**Finding the thickness of a film with (001) faces that gives Pt2Mo (Immm) its desired density of states near the Fermi level**

The aim here is to find the thickness of a film with (001) faces at which Pt2Mo (Immm) attains a density of states near the Fermi level of 0.850 states/eV per atom, to within 0.020 states/eV per atom. The answer comes from calculations with PBEsol, run in SIESTA 5.4.2. Calculations are available only at the following settings: 4.1, 8.3, 12.4 and 16.5 Å.

At 4.1 Å, the starting point, the calculation returns 1.904 states/eV per atom. Since the first run already used an extreme setting and its result came out too high, there was no choice about the direction of the next step. That step was 8.3 Å, with a result of 0.895 states/eV per atom. The step helped but fell short, so the setting is pushed on to 16.5 Å, giving 0.760 states/eV per atom. Since the target falls between the values found at 8.3 Å and 16.5 Å, a setting in between, 12.4 Å, is tried next. The result is 0.846 states/eV per atom. That meets the target: at 12.4 Å, the value is 0.846 states/eV per atom, and the search ends after four runs.